The pressure at which Na3Sb (P6_3/mmc) attains a given volume per atom

At what pressure does the volume per atom of Na3Sb (P6_3/mmc) come to 27.881 Å³, within 0.090 Å³? This is settled by calculations with r2SCAN in GPAW. Calculations are available only at 0, 0.5, 1 and 1.5 GPa.

Starting at 0 GPa, the result is 29.144 Å³.

The value so far is too high. Since pressure lowers the volume per atom, the next setting is 1 GPa, which gives 27.918 Å³.

This lies within the tolerance, and the search ends after two runs.